The aim was to find which of 11 crystals of space group P-6m2 that contain ruthenium has a basal-plane product of resistivity and mean free path of 5.203 ×10⁻¹⁶ Ω m² to within 0.030 ×10⁻¹⁶ Ω m². Candidates were calculated one after another with VASP at the PBEsol level. For each candidate, the Fermi velocity obtained in earlier calculations is summarized in the table below.

```
candidate  mean Fermi velocity (×10⁵ m/s)
NiIrRu2                             4.017
IrRu3                               6.112
RhRu3                               5.518
CoNiRu2                             3.432
NiPtRu2                             3.108
CuRu3                               5.195
PtRu3                               4.995
CoRu2Mo                             3.665
CoNi2Ru                             2.504
Co2NiRu                             2.873
CoIrRu2                             4.384
```

The choice of the next candidate was based on earlier results for crystals of space group P-6m2 that contain ruthenium, according to which a higher Fermi velocity is mostly accompanied by a smaller basal-plane product of resistivity and mean free path.

The first candidate was CoNi2Ru, for which a basal-plane product of resistivity and mean free path of 5.420 ×10⁻¹⁶ Ω m² was obtained. The result lay above the target. Accordingly, a candidate with a higher Fermi velocity was selected, namely NiPtRu2 (3.108 ×10⁵ m/s), which gave 6.062 ×10⁻¹⁶ Ω m². With NiPtRu2, the result departed from the target despite the rule of thumb, so the Fermi velocity is evidently not decisive on its own. The search was then continued. As the value was too high, IrRu3 was taken next because of its higher Fermi velocity of 6.112 ×10⁵ m/s. A value of 5.045 ×10⁻¹⁶ Ω m² was obtained. According to a linear estimate, the target corresponded to a Fermi velocity of about 5.645 ×10⁵ m/s. The next candidate was RhRu3 (5.518 ×10⁵ m/s), which gave 4.870 ×10⁻¹⁶ Ω m². The result for RhRu3 moved away from the target, contrary to the rule of thumb, which indicates that the Fermi velocity is not the only factor. The search was nevertheless continued. As the value was too low, CoIrRu2 was taken next because of its lower Fermi velocity of 4.384 ×10⁵ m/s. A value of 5.199 ×10⁻¹⁶ Ω m² was obtained. Since this result lies within the tolerance, the search was concluded with this crystal.